### Data for films with (11-20) faces: locating a given surface energy

Calculations with PBEsol in VASP 6.6.1 are used to find, among 12 films with (11-20) faces, one whose surface energy is 1.541 J/m² within 0.100 J/m². Candidates are taken one at a time.

Values of the mean nearest-neighbour distance for all candidates, obtained in earlier calculations, are collected in the table below.

```
candidate          crystal structure    film  mean nearest-neighbour distance (Å)
AlN(11-20)                  wurtzite   7.8 Å                                1.841
TiMoN(11-20)                    P3m1   4.5 Å                                1.971
CaMgSi(11-20)                  P-6m2   4.6 Å                                2.767
AlInO3(11-20)                    R3m   8.1 Å                                1.892
ScTaC2(11-20)                   R-3m   4.8 Å                                2.156
RbGdS2(11-20)                   R-3m   8.1 Å                                2.794
Hf2P2S(11-20)                  P-3m1   3.8 Å                                2.456
Al2AsP(11-20)                   P3m1  15.7 Å                                2.375
NbN(11-20)                   WC type   7.3 Å                                2.130
Mg2Zn2SeS3(11-20)               P3m1   5.9 Å                                2.332
GdZnSi(11-20)                  P-6m2   4.1 Å                                2.587
Cd2SeS(11-20)                   P3m1   6.3 Å                                2.508
```

In earlier results for films with (11-20) faces, a lower surface energy was mostly found where the mean nearest-neighbour distance was larger. This relation, limited to films with (11-20) faces, is used to select candidates. The first candidate is NbN(11-20), with a surface energy of 3.210 J/m². The value is too high. A crystal with a larger mean nearest-neighbour distance is taken next, GdZnSi(11-20) (2.587 Å), and gives 1.511 J/m². The crystal sought has therefore been found, after two runs.